At which share of Cu replaced by Cd does the distance to the site's neighbours of Al2Cu (I4/mcm) reach 2.527 Å, within 0.009 Å? We answer this with r2SCAN calculations in VASP. The calculations can be set up for the following settings and no others: 0, 6.25, 12.5 and 25 %.

The search begins at 6.25 %, with a result of 2.675 Å.

The result exceeds the target. A second run at 25 % is needed to see the trend, and it yields 2.699 Å.

The result moved away from the target, so we switch to 0 % on the other side and get 2.524 Å.

The value is close enough to the target, so the search ends after three runs.

The table gives each of these runs in the order in which they were carried out.

```
share replaced (%),mean distance to neighbours (Å)
6.25,2.675
25,2.699
0,2.524
```